## Screening crystals of space group Cm for a target shear modulus

Goal: find one of 11 crystals of space group Cm with a shear modulus of 93.2 GPa, within 4.0 GPa. Candidates are calculated one by one with PET-OMAD-S in UPET.

The following table gives the known volume per atom of the candidates. All values are from earlier calculations.

| candidate | volume per atom (Å³) |
|---|---|
| Ga3InBiSb2P | 28.30 |
| Al2Ga2InSb5 | 29.89 |
| Ga3In3Sb5P | 29.80 |
| ZnCd4SeS4 | 24.12 |
| TaNb3As2N2 | 13.81 |
| Hf2Sn2TeS7 | 23.75 |
| YSc3InN5 | 12.05 |
| In2CdSnSb4 | 34.41 |
| Ga5In2Sb5P2 | 27.29 |
| Sn5Pb5Te4S6 | 27.88 |
| Si2Ge3SnC6 | 12.00 |

In earlier results for crystals of space group Cm, the volume per atom and the shear modulus mostly move in opposite directions. A larger volume per atom points to a lower shear modulus. This guides the search. First we calculate In2CdSnSb4. The shear modulus is 20.0 GPa. Too low. We pick a candidate with a smaller volume per atom, Hf2Sn2TeS7 (23.75 Å³). The result is 22.1 GPa. Below the target, so we move to a smaller volume per atom. Si2Ge3SnC6 has 12.00 Å³ and gives 131.6 GPa. Linear estimate: a volume per atom of about 16.12 Å³. Nearest remaining candidate: TaNb3As2N2 (13.81 Å³). Result: 130.9 GPa. After four runs, the search stopped without a hit. The expected range for the volume per atom is 13.81 Å³ to 23.75 Å³. This follows from the results and the rule used to pick candidates. No untried candidate is inside this range. The best result was 130.9 GPa, for TaNb3As2N2.